## Which of the point defects in crystals that contain caesium has the wanted defect formation energy

The aim is to identify, among 10 point defects in crystals that contain caesium, a crystal with a defect formation energy of 5.090 eV within 0.300 eV, calculating the defect formation energy of one candidate after another with PET-OMat-S+D3(BJ) in UPET. For each candidate the outward shift of the neighbours is already known from earlier calculations, and these values are collected in the following table.

| candidate | crystal structure | defect | mean outward shift of neighbours (Å) |
|---|---|---|---|
| CsGaS2 | C2/c | S vacancy, cell of 31 atoms | -0.165 |
| Cs2NaYF6 | Fm-3m | Cs vacancy, cell of 29 atoms | 0.050 |
| Cs2PdI6 | Fm-3m | Pd vacancy, cell of 35 atoms | 0.205 |
| CsCaH3 | cubic perovskite | Ca vacancy, cell of 39 atoms | 0.078 |
| Cs4CdHgTe2 | R-3m | Hg-on-Cd antisite, −2% biaxial strain in the (0001) plane, cell of 32 atoms | -0.004 |
| Cs3RbI2Br2 | R-3m | I vacancy, cell of 31 atoms | 0.025 |
| CsSrCl3 | Cmcm | Cl vacancy (5-fold site), cell of 29 atoms | 0.035 |
| CsGeIBr2 | Amm2 | Br-on-I antisite, cell of 30 atoms | -0.101 |
| Cs3Rb3IBr2Cl3 | Cmm2 | Cl vacancy (next to 2 Br, 4 Cl, 4 Cs and 4 Rb), cell of 35 atoms | 0.014 |
| CsCdF3 | cubic perovskite | Cs vacancy, cell of 39 atoms | 0.098 |

The choice is guided by earlier results for point defects in crystals that contain caesium, in which the outward shift of the neighbours and the defect formation energy mostly rise together.

The search opens with the Cl vacancy in Cs3Rb3IBr2Cl3, for which the result is 4.394 eV.

That is too low, so a crystal with a larger outward shift of the neighbours is chosen next: the Cl vacancy in CsSrCl3, whose outward shift of the neighbours is 0.035 Å. It gives 4.699 eV.

To bring the result up, a crystal with a larger outward shift of the neighbours is needed, and the Cs vacancy in Cs2NaYF6, with an outward shift of the neighbours of 0.050 Å, gives 6.080 eV.

The search ends here without a match. Taken together, the results so far and the rule that guided the search place the outward shift of the neighbours of the wanted crystal between 0.035 Å and 0.050 Å, yet none of the untried candidates falls in that range. The closest value found was that of the Cl vacancy in CsSrCl3, at 4.699 eV.